We looked for a crystal among 12 crystals that contain gallium whose volume per atom is 24.611 Å³, within 0.500 Å³, calculating one candidate at a time using r2SCAN in the unnamed code. The candidates are listed below together with their mean atomic mass, which was already available.

```
candidate	mean atomic mass (u)
ScGaCu2S4 (I-42m)	46.3
GaIn2SbAs2 (I-4m2)	95.2
AlGa3P2N2 (I4/mmm)	40.8
Al2GaInN4 (P3m1)	36.8
Ga2Ru (Fddd)	80.2
AlGa5As2P4 (Cm)	54.1
AlGaO3 (R32)	28.9
Ga3As2P (Imm2)	65.0
ZrHfGa2P4F2 (Imm2)	57.1
GaAg6Sb (Pmm2)	104.8
Ga2SbP (F-43m)	73.0
AlGaInAs3 (C222_1)	72.7
```

Within crystals that contain gallium, the mean atomic mass and the volume per atom have mostly risen together in earlier results: a higher mean atomic mass, a larger volume per atom. That helps decide where to look.

1. The search begins with AlGa5As2P4, which gives 21.090 Å³.
2. Below the target, so the search turns to a higher mean atomic mass. For AlGaInAs3, with a mean atomic mass of 72.7 u, the result is 24.593 Å³.

That settles it. This crystal is the one looked for, after two runs in total.